The aim was to find which of 11 films with (10-11) faces has a surface energy of 1.1 J/m² to within 0.1 J/m². Candidates were calculated one after another with UPET at the PET-MAD-S 1.6 level.

Below, the mean nearest-neighbour distance known from earlier calculations is tabulated for each of the candidates.

\begin{tabular}{lrrr}
\hline
candidate & crystal structure & film & mean nearest-neighbour distance (Å) \\
\hline
Ta2N(10-11) & P-31m & 6.7 Å & 2.0811 \\
Nb2WMo2(10-11) & R-3m & 11.3 Å & 2.6789 \\
PtTe(10-11) & R-3m & 13.5 Å & 2.5918 \\
RhRu2(10-11) & CdI2 type & 11.0 Å & 2.5890 \\
In(10-11) & R-3m & 8.6 Å & 3.3105 \\
GeSb2Te4(10-11) & R-3m & 7.5 Å & 2.8205 \\
Cu3Pt2(10-11) & R-3m & 4.6 Å & 2.4607 \\
Ag3Au2(10-11) & R-3m & 9.9 Å & 2.8372 \\
LiAg3(10-11) & P6\_3/mmc & 10.1 Å & 2.7653 \\
Ca2SF2(10-11) & P-3m1 & 9.0 Å & 2.3103 \\
Ca2P(10-11) & R-3m & 14.2 Å & 2.7977 \\
\hline
\end{tabular}

Among films with (10-11) faces, a larger mean nearest-neighbour distance has been found in earlier results to go mostly with a lower surface energy, and the selection was guided accordingly. The search was started with Cu3Pt2(10-11), giving 2.0 J/m². Since the value exceeded the target, Nb2WMo2(10-11), with a larger mean nearest-neighbour distance of 2.6789 Å, was calculated next, yielding 3.1 J/m². The value for Nb2WMo2(10-11) runs against the assumed trend and lies further from the target, which shows that more than the mean nearest-neighbour distance is involved. Further candidates were considered. A crystal with a larger mean nearest-neighbour distance was required, since the result was too high. For In(10-11), with 3.3105 Å, the calculation yielded 0.3 J/m². Since the value fell short of the target, Ag3Au2(10-11), with a smaller mean nearest-neighbour distance of 2.8372 Å, was calculated next, yielding 1.1 J/m². With this value, the crystal sought was found, and no further candidates were examined.